The question considered here is which biaxial strain in the (0001) plane brings the mean nearest-neighbour distance of TaSe2 (CdI2 type) to 2.563 Å, to within 0.001 Å. It is answered by calculations in SIESTA 5.4.2 with LDA. Runs were possible at -4.5, -3, -1.5 and 0 % only, and the discussion below is confined to these settings.

A first run is made at 0 %, yielding 2.582 Å. At −3 %, the calculation gives 2.568 Å. This setting was selected because the preceding value was too high and because stretching a crystal usually moves its atoms apart. A straight line through the last two results reaches the target at about −4.1 %. The nearest available setting is −4.5 %, which gives 2.563 Å. With this result, the target of 2.563 Å is met within the tolerance, and the search concludes after three runs.

The runs described above are collected in the table below, in the order in which they were carried out.

| strain (%) | mean nearest-neighbour distance (Å) |
|---|---|
| 0 | 2.582 |
| −3 | 2.568 |
| −4.5 | 2.563 |